We look for an electronic permittivity of 5.150, within 0.200, among 10 crystals that contain aluminium. Each candidate gets its own LDA calculation in Quantum ESPRESSO. All structures come from an earlier relaxation with PBEsol. We start from earlier calculations of the minimum direct gap. The table gives it for every candidate.

| candidate | minimum direct gap (eV) |
|---|---|
| AlN (NiAs type) | 5.2 |
| Ga3AlN4 (P-43m) | 2.4 |
| Al4AsP3 (I-42m) | 1.4 |
| Al4AsP3 (P-4m2) | 1.4 |
| ScAlGa2N4 (P-42m) | 2.9 |
| AlN (rock salt) | 5.8 |
| Al2O3 (R-3) | 5.8 |
| YAlGaN3 (P3m1) | 1.8 |
| AlBN2 (R3m) | 3.9 |
| ScAlInN3 (P3m1) | 2.1 |

Earlier results for crystals that contain aluminium show that a larger minimum direct gap mostly goes with a lower electronic permittivity. This guides the choice among these candidates. Al4AsP3 (P-4m2) is calculated first and gives 8.712. Since the result is too high, the next choice is AlN (NiAs type), with a larger minimum direct gap of 5.2 eV. The calculation gives 5.187. This crystal meets the target. No further candidates are needed.